Selecting from crystals that contain oxygen by bulk modulus

Among 11 crystals that contain oxygen, which one has a bulk modulus of 156.0 GPa (within 4.0 GPa)? We compute candidates singly with MACE-MPA-0 in MACE. For each candidate, the table gives the volume per atom known from earlier calculations.

\begin{tabular}{lr}
\hline
candidate & volume per atom (Å³) \\
\hline
Zr3TiN4O2 (Amm2) & 17.22 \\
Ba2YNi4O8 (Cmmm) & 13.94 \\
La2GaInO6 (R3) & 14.52 \\
RbLaGe2O6 (P4/mmm) & 11.85 \\
BaSrO4 (I422) & 15.63 \\
BaCaRu2O6 (Fm-3m) & 12.82 \\
GaPO4 (I-4) & 16.02 \\
Zr2TiSiO8 (I-4m2) & 12.07 \\
Hf4Ti2SiGeO16 (Pmmm) & 11.20 \\
La3AlO6 (Cm) & 14.87 \\
Sc3AlO6 (R3) & 11.06 \\
\hline
\end{tabular}

To choose candidates, we use a trend from earlier results: among crystals that contain oxygen, a larger volume per atom mostly comes with a lower bulk modulus. A first calculation for Zr2TiSiO8 yields 194.3 GPa. That is too high, so we take a crystal with a larger volume per atom: Ba2YNi4O8, with 13.94 Å³. It gives 105.7 GPa. Fitting a straight line to the last two results places the target at a volume per atom of about 12.88 Å³. BaCaRu2O6, at 12.82 Å³, is the closest of those left, and its result is 168.3 GPa. The search uses three runs in total. Its results and its guiding rule narrow the volume per atom down to the range between 12.82 Å³ and 13.94 Å³. The list of untried candidates contains nothing in that range, so we end the search with BaCaRu2O6 as the closest case, at 168.3 GPa.